The aim is to find the biaxial strain in the (11-20) plane at which the maximum atomic spin moment of BaMnO3 (P6_3/mmc) reaches 2.330 μB, within 0.005 μB. Calculations with PBEsol in Quantum ESPRESSO answer this. Only the settings -3, -1.5, 0, +1.5 and +3 % are accessible in the calculations.

A first calculation is made at 0 %. It yields 2.388 μB. Since the value is too high and one run gives no direction, the next run is at -1.5 %. It yields 2.368 μB.

A linear estimate puts the target at roughly -4.3 %. The nearest setting, -3 %, gives 2.327 μB. The target was 2.330 μB, and this result lies within the tolerance. The search therefore ends.